**Solution sheet: ionisation energy of films that contain selenium**

Task: among 10 films that contain selenium, find one with an ionisation energy of 5.68 eV, within 0.05 eV. Each candidate is calculated in turn with PBEsol in VASP 6.6.1. Earlier calculations give the mean nearest-neighbour distance of each candidate. The table lists them.

| candidate | crystal structure | film | mean nearest-neighbour distance (Å) |
|---|---|---|---|
| Rb2Se(111) | antifluorite | 18.4 Å | 3.4399 |
| Mg5Zn5Se6O4(11-20) | – | 10 Å, O at the surface | 2.1629 |
| Zn4CdTe2Se3(11-20) | R3m | 6.2 Å | 2.4794 |
| Zn4CdSe4S(100) | Imm2 | 4.0 Å | 2.3450 |
| Be4CdSe2S3(11-20) | R3m | 7.2 Å | 2.1128 |
| MgScSe2I(100) | I-4m2 | 6.4 Å | 2.6106 |
| Bi2SeO2(101) | I4/mmm | 3.7 Å | 2.2771 |
| Sc2Sb2Te5Se(010) | Cm | 8.0 Å | 2.7496 |
| Pb2SeS(100) | P4/nmm | 8.6 Å | 2.7858 |
| Al2Se3(010) | Cc | 6.7 Å | 2.3942 |

Earlier results for films that contain selenium show that a larger mean nearest-neighbour distance mostly goes with a lower ionisation energy. We use this to choose.

The first candidate is MgScSe2I(100). Its ionisation energy comes out as 4.92 eV. Too low. Next is Bi2SeO2(101), whose mean nearest-neighbour distance is smaller (2.2771 Å). The result is 5.14 eV. The value is too low. A smaller mean nearest-neighbour distance should help, so we try Be4CdSe2S3(11-20) (2.1128 Å). It gives 6.06 eV. From the last two results, a straight line points to a mean nearest-neighbour distance near 2.1807 Å. Mg5Zn5Se6O4(11-20) is nearest among the rest, at 2.1629 Å. It gives 5.42 eV. Step back over the results. The rule and the values so far bound the mean nearest-neighbour distance from 2.1128 Å to 2.1629 Å. No untried candidate fits inside these bounds. Best value reached: 5.42 eV, for Mg5Zn5Se6O4(11-20). Runs made in total: four runs.